To find the pressure at which the volume per atom of Fe2SiSn (P-6m2) is 14.58 Å³, within 0.04 Å³, I ran a series of calculations with PBE in the unnamed plane-wave code. Runs are possible only at 0, 3, 6 and 9 GPa, so that is the set of settings to choose from.

The first setting was 3 GPa, with a result of 14.83 Å³. The value so far was too high, and since pressure lowers the volume per atom, the next setting had to lie on the side that corrects this. I chose 6 GPa, which gave 14.56 Å³. This run, at 6 GPa, gave 14.56 Å³, which is close enough to 14.58 Å³, and so two runs were enough. An interpolation between the runs puts exactly 14.58 Å³ at around 5.78 GPa.